Target: a minimum direct gap of 1.805 eV, within 0.100 eV, among 13 crystals that contain silicon. Each candidate is calculated in turn using MS-B86bl in VASP.

Below is the volume per atom of each candidate, taken from earlier calculations.

| candidate | structure | volume per atom (Å³) |
|---|---|---|
| MgSiAs2 | I-42d | 23.93 |
| SiGe | P3m1 | 21.45 |
| TiSi3O8 | Pmmm | 8.69 |
| CaSiAs2 | I-42d | 24.86 |
| SiC | P3m1 | 10.48 |
| SiSn | P3m1 | 27.56 |
| Si3GeO8 | Pmmm | 8.34 |
| Si3SnO8 | Pmmm | 9.11 |
| SiPb6O8 | F-43m | 20.77 |
| SiGe6O8 | F-43m | 16.86 |
| SiO2 | C222_1 | 16.01 |
| SiSn6O8 | F-43m | 18.78 |
| ZrSiS4 | I4_1/amd | 21.60 |

Earlier results suggest that, within crystals that contain silicon, the minimum direct gap is mostly smaller where the volume per atom is larger. This informs the next choice. Starting with SiGe6O8, the calculated minimum direct gap is 3.023 eV. Too high, so the search moves to a larger volume per atom and takes ZrSiS4, with 21.60 Å³. The result is 1.998 eV. Above target. Next is CaSiAs2, whose volume per atom is larger, at 24.86 Å³. It returns 1.753 eV. Close enough to 1.805 eV, so this crystal is the one looked for.